To find the biaxial strain in the (0001) plane at which Co4Ni2Rh (R3m) has a mean nearest-neighbour distance of 2.497 Å (within 0.001 Å), I ran a series of PBE calculations with the unnamed code. Keep in mind that the available settings are limited to -1.5, 0, +1.5 and +3 %.

Starting at 0 %, the calculation yields 2.489 Å. Because stretching a crystal usually moves its atoms apart, a result that is too low points toward +1.5 %. Running that setting gives 2.494 Å. Following a linear estimate based on the last two runs, the target lies near +2.4 %. The nearest available choice, +3 %, gives 2.497 Å. That falls within the tolerance, so no further runs are needed.